# Identification of a crystal with a prescribed surface energy among films with (001) faces that contain tellurium

Among 11 films with (001) faces that contain tellurium, a crystal with a surface energy of 1.058 J/m² within 0.040 J/m² is sought. The candidates are calculated one after another with PBEsol in Quantum ESPRESSO. Values of the mean nearest-neighbour distance are available from earlier calculations for all candidates and are collected in the table below.

```
candidate      crystal structure    film  mean nearest-neighbour distance (Å)
RuTe2(001)                  Pa-3   9.6 Å                                2.574
PdPtTe4(001)              P2_1/c   9.8 Å                                2.684
Rh3Te4(001)                 C2/m  17.8 Å                                2.609
Cs2Te(001)                  Pnma   5.7 Å                                3.596
SnTe(001)              rock salt  12.6 Å                                2.964
NiPt2Te3(001)               C2/m   7.6 Å                                2.487
LaSbTe(001)               P4/nmm   9.4 Å                                3.183
LaTe(001)              rock salt   9.6 Å                                3.109
RbAuTe(001)                 Pmma  14.4 Å                                2.956
PbTe(001)              rock salt   9.6 Å                                3.130
ReTe2(001)                  Pa-3   9.8 Å                                2.626
```

In earlier results for films with (001) faces that contain tellurium, crystals with a larger mean nearest-neighbour distance were mostly found to have a lower surface energy, and this was taken into account in choosing the next candidate.

The search is begun with LaTe(001), giving 0.460 J/m². The result lies below the target. Accordingly, RuTe2(001), whose mean nearest-neighbour distance of 2.574 Å is smaller, is calculated next and gives 1.056 J/m². This crystal meets the target within the tolerance and is thus the one being looked for.